# Finding the biaxial strain in the (0001) plane that gives SiC (P6_3mc) a set density

Task: find the biaxial strain in the (0001) plane at which the density of SiC (P6_3mc) reaches 3.133 g/cm³ within 0.009 g/cm³, using MACE-MPA-0 calculations in MACE 0.3.16. The search is restricted to the settings -0.8, 0, +0.8 and +1.6 %.

A first run at 0 % yields 3.152 g/cm³. Stretching a crystal usually lowers its density. With the value too high, the search moves to +1.6 %, which gives 3.065 g/cm³.

The target lies between the results at 0 % and +1.6 %, so +0.8 % comes next and gives 3.108 g/cm³. Result: no setting found. 3.133 g/cm³ falls between the values for 0 % and +0.8 %. Closest: 0 % (3.152 g/cm³). Straight-line estimate: about +0.35 %.